Looking through crystals that contain lithium for a given maximum zone-centre phonon frequency without LO shift

Among 12 crystals that contain lithium, which one reaches a maximum zone-centre phonon frequency without LO shift of 312.2 cm⁻¹, to within 10.0 cm⁻¹? Candidates are calculated one by one with PBEsol in the unnamed plane-wave code.

Earlier calculations provide the mean nearest-neighbour distance for all candidates, listed here.

| candidate | mean nearest-neighbour distance (Å) |
|---|---|
| Li3PS4 (I-42m) | 2.1941 |
| LiTaF3 (P6_3/mmc) | 1.8744 |
| Li2CdAg (F-43m) | 2.7971 |
| LiSbO3 (R-3) | 2.0017 |
| LiCuS (half-Heusler) | 2.3719 |
| LiAuF6 (R-3) | 1.9277 |
| LiCdAuSn (F-43m) | 2.8990 |
| LiGaS2 (I-42d) | 2.3126 |
| LiIn2Sn (Heusler) | 3.1533 |
| LiMgAs (P4/nmm) | 2.6109 |
| LiNbF3 (P6_3/mmc) | 1.8709 |
| LiGaSiSe4 (I-4) | 2.3412 |

For crystals that contain lithium, earlier results suggest that a larger mean nearest-neighbour distance mostly goes with a lower maximum zone-centre phonon frequency without LO shift, and the choice of candidates follows this.

1. The calculation for LiNbF3, the first candidate, gives 555.2 cm⁻¹.
2. Too high, so I pick LiMgAs, whose mean nearest-neighbour distance is larger at 2.6109 Å. Its result is 420.9 cm⁻¹.
3. The result is above the target. I turn to a crystal with a larger mean nearest-neighbour distance, LiCdAuSn (2.8990 Å), which gives 254.9 cm⁻¹.
4. A straight line through the last two results puts the target at a mean nearest-neighbour distance of about 2.7996 Å. Of those left, Li2CdAg comes nearest (2.7971 Å). It gives 352.8 cm⁻¹.

Summary after four runs: the search found no crystal. With 312.2 cm⁻¹ as the target, the search rule and the results in hand place the wanted mean nearest-neighbour distance between 2.7971 Å and 2.8990 Å, and no remaining candidate has a value there. The closest result was 352.8 cm⁻¹, for Li2CdAg.